A target mean nearest-neighbour distance among crystals of space group C2/m

We have 11 crystals of space group C2/m and want one with a mean nearest-neighbour distance of 3.18 Å, give or take 0.02 Å. The mean nearest-neighbour distance is obtained from SevenNet-l3i5 calculations in SevenNet, for one candidate after another.

We already have the mean atomic mass for all candidates. These values are listed here.

```
candidate  mean atomic mass (u)
Zr3HfN4                   63.52
HfTa2NbC4                 85.17
Co3Cu2                    60.78
Mo6C5                     57.80
TiO                       31.93
Ca4AgAuO6                 46.76
Ce3ZrO8                   53.30
La4B2N5                   58.84
Bi                       208.98
NaTi2BiO6                 42.37
HfV2C3                    52.73
```

We choose with a rule drawn from earlier results for crystals of space group C2/m: a higher mean atomic mass mostly means a larger mean nearest-neighbour distance. The search begins with TiO, which gives 2.05 Å. Too low. The next candidate, Bi, has a higher mean atomic mass (208.98 u) and gives 3.18 Å. This is the crystal we were looking for, and the search ends here.